Screening films that contain niobium for a given density of states near the Fermi level

The aim is to find, among 14 films that contain niobium, one whose density of states near the Fermi level equals 1.412 states/eV per atom within 0.040 states/eV per atom. Candidates are calculated one at a time with PBEsol, using VASP. Earlier calculations provide the mean nearest-neighbour distance of each candidate, listed as follows.

| candidate | crystal structure | film | mean nearest-neighbour distance (Å) |
|---|---|---|---|
| TiNbRu2(110) | P4/mmm | 4.3 Å | 2.5451 |
| NbWSi4(100) | Cmmm | 4.6 Å | 2.5114 |
| HfNbC2(110) | P4/mmm | 4.5 Å | 2.1837 |
| Ta5Nb(100) | P2/m | 5.7 Å | 2.6627 |
| Nb2CN(001) | Pmmn | 6.3 Å | 2.1271 |
| ZrNb(001) | P2_1/m | 22.6 Å | 2.8001 |
| Nb3Mo4(110) | C2/m | 13.1 Å | 2.6447 |
| Nb7Ag2(111) | – | 8 Å, Ag at the surface | 2.6952 |
| Nb3Al8(100) | C2/m | 9.2 Å | 2.6913 |
| Ta2NbSi6(001) | C222 | 19.7 Å | 2.5725 |
| Zr3Nb(10-10) | – | 11 Å, Nb at the surface | 2.9008 |
| TaNbAsP(100) | Imm2 | 10.1 Å | 2.4867 |
| NbAl2Ru3(010) | Cmmm | 12.7 Å | 2.5968 |
| NbAlRu2(110) | Heusler | 6.5 Å | 2.5856 |

Earlier results for films that contain niobium show that those with a larger mean nearest-neighbour distance mostly have a higher density of states near the Fermi level. This guides the choice of candidates.

The first candidate is NbAlRu2(110), with a calculated density of states near the Fermi level of 0.748 states/eV per atom. Since the result falls short of the target, the next candidate has a larger mean nearest-neighbour distance. This is Zr3Nb(10-10) (2.9008 Å), which gives 1.619 states/eV per atom. A straight line through the last two results puts the target at a mean nearest-neighbour distance of about 2.8259 Å. Of the remaining candidates, ZrNb(001) comes nearest (2.8001 Å), and it gives 1.385 states/eV per atom. This matches the target of 1.412 states/eV per atom, so the search ends with this crystal.